**How the volume per atom of ZnTe (zinc blende) depends on share of Zn replaced by Cd**

I ran PBEsol in the unnamed plane-wave code to find the share of Zn replaced by Cd at which ZnTe (zinc blende) reaches a volume per atom of 34.12 Å³. The tolerance was 0.30 Å³. The runs are limited to 0, 25, 50, 75 and 100 %.

The first run, at 0 %, gives 27.91 Å³. My first run sat at the very end of the available settings. Its value came out too low. So the search can only move in one direction. I ran 25 % next. The result is 29.39 Å³. The direction was right, the distance too short. The next run, at 50 %, gives 30.91 Å³. The change went the right way but fell short. Going on to 100 % gives 34.15 Å³. That is close enough to the target of 34.12 Å³, and I stopped there.